### Selecting from crystals of space group Cm by shear modulus

The task is to find, among 10 crystals of space group Cm, a crystal whose shear modulus is 10.26 GPa, within 2.00 GPa. Each candidate is calculated in turn with SevenNet-0 as implemented in SevenNet 0.13.0.

Values of the mean nearest-neighbour distance are already available for all candidates from earlier calculations and are summarized in the following table.

| candidate | mean nearest-neighbour distance (Å) |
|---|---|
| K2Na5AgSe4 | 2.9245 |
| In4Ni3Cu2Ag2Pd5 | 2.7173 |
| Si5Ge3Sn2 | 2.4495 |
| W2MoSi3Ge3 | 2.6485 |
| Hf3Nb3CrN7 | 2.1257 |
| AlGa9In2N12 | 1.9648 |
| Al4AsP3 | 2.3897 |
| Al2In2BP5 | 2.2675 |
| LuGa3O6 | 1.9071 |
| MgCo3O4 | 1.9878 |

For crystals of space group Cm, earlier results indicate that the shear modulus is mostly lower when the mean nearest-neighbour distance is larger. The search makes use of this.

Starting with Al2In2BP5, we obtain a shear modulus of 29.62 GPa. The value exceeds the target, so we turn to a larger mean nearest-neighbour distance and calculate W2MoSi3Ge3 (2.6485 Å), which yields 53.78 GPa. The calculation for W2MoSi3Ge3 does not follow the rule of thumb, since the result moves away from the target. Other factors besides the mean nearest-neighbour distance matter, so we continue. With the result above the target, we continue with K2Na5AgSe4, whose mean nearest-neighbour distance is larger at 2.9245 Å. It gives 11.62 GPa. This value agrees with the target of 10.26 GPa within the tolerance, so this crystal is the one looked for.